## Tuning of Fe7Co (Im-3m) toward a target volume per atom by means of the biaxial strain in the (001) plane

The biaxial strain in the (001) plane at which the volume per atom of Fe7Co (Im-3m) reaches 11.07 Å³, within 0.03 Å³, is determined from calculations with PBEsol in VASP 6.6.1. Only the settings -2.4, -1.2, 0, +1.2 and +2.4 % could be sampled in the runs.

The search is started at 0 %, which yields 10.93 Å³. It is known that stretching a crystal usually gives it more volume. With the value so far too low, +1.2 % was therefore calculated next, giving 11.07 Å³. This result meets the target within the tolerance. The search was accordingly concluded, two runs having been made in all.